## Screening crystals that contain tin by longitudinal speed of sound

Among 11 crystals that contain tin, we look for a longitudinal speed of sound of 3.86 km/s within 0.20 km/s, computing each candidate with PBEsol in GPAW 26.7.0.

Earlier calculations give the mean nearest-neighbour distance for every candidate, as the following table shows.

| candidate | structure | mean nearest-neighbour distance (Å) |
|---|---|---|
| Sr2HfSnO6 | C2/m | 2.1474 |
| SnPb3Te3Se | P4/mmm | 3.1001 |
| GeSn2Te2S | P3m1 | 2.8804 |
| SiSn3O8 | R-3 | 1.9069 |
| AuSn | R-3m | 2.8331 |
| CsSnI2Cl | Pmmm | 3.1604 |
| GeSn | NiAs type | 2.8725 |
| Si5Sn | P3m1 | 2.3857 |
| Rb4SnS4 | P-43m | 2.8158 |
| Hf2GeSnO8 | Cmm2 | 1.9831 |
| HfRu2Sn | Heusler | 2.7585 |

Among crystals that contain tin, a larger mean nearest-neighbour distance has mostly gone together with a lower longitudinal speed of sound in earlier results, and the search makes use of this.

1. We start with Sr2HfSnO6. The calculation gives 6.19 km/s.
2. Too high. Next comes Rb4SnS4, with a larger mean nearest-neighbour distance of 2.8158 Å. We obtain 2.89 km/s.
3. The last two results define a line that meets the target at a mean nearest-neighbour distance of roughly 2.6193 Å. We choose HfRu2Sn, with 2.7585 Å, and get 5.42 km/s.

The search ends here without a match. The results so far and the search rule place the wanted mean nearest-neighbour distance between 2.7585 Å and 2.8158 Å, but none of the untried candidates falls in that range. The closest value comes from Rb4SnS4, at 2.89 km/s.